## Worked exercise: screening crystals that contain lead for a given minimum direct gap

The target was a minimum direct gap of 2.8 eV, with a tolerance of 0.1 eV, and the candidates were 13 crystals that contain lead. Each run used PBEsol in SIESTA and covered a single candidate. We took the crystal structures as previously relaxed with PBE.

The known mean atomic mass of each candidate is given below.

\begin{tabular}{lrr}
\hline
candidate & structure & mean atomic mass (u) \\
\hline
TiSnPb2O6 & Pmm2 & 68 \\
BaAl4PbTe8 & P422 & 105 \\
TaAlPb2O6 & P4/mmm & 72 \\
MnPbSe2 & I4\_1/amd & 105 \\
ZrAl2PbO6 & R32 & 45 \\
Sn2Pb3Te3Se2 & I4mm & 140 \\
CaZrTiPbO6 & F-43m & 48 \\
BaTi2PbO6 & Fm-3m & 54 \\
ZrSn2Pb3O9 & P-3m1 & 73 \\
CaPt3PbO8 & R3m & 74 \\
CaZrHfPbO6 & F-43m & 61 \\
ScTaPb2O6 & Amm2 & 74 \\
PbZrO3 & cubic perovskite & 69 \\
\hline
\end{tabular}

Earlier data on crystals that contain lead showed a higher mean atomic mass mostly paired with a smaller minimum direct gap. The next candidate was chosen with this in mind.

A first run was made for ZrSn2Pb3O9, giving 2.6 eV. The last value fell short of the target, so TiSnPb2O6, with its lower mean atomic mass of 68 u, was calculated next, giving 1.7 eV. For TiSnPb2O6, the result went the wrong way despite the rule of thumb. Clearly mean atomic mass was not all that mattered, and the search continued. Since the value was below the target, the search moved to a lower mean atomic mass with ZrAl2PbO6, at 45 u, which gave 2.8 eV. With the value inside the tolerance around the target of 2.8 eV, this crystal was the answer, found after three runs.